The question is which biaxial strain in the (010) plane brings the mean nearest-neighbour distance of Mg2InAu (Pmm2) to 2.9143 Å within 0.0004 Å. It is answered by runs with PBE in VASP 6.6.1. Runs are possible only at -2, -1, 0, +1 and +2 %.

The first run is at 0 % and gives 2.9184 Å. The result lies above the target. The direction is not yet known from a single run. A second run at +2 % gives 2.9144 Å. The result is close enough to the target. No further runs are needed.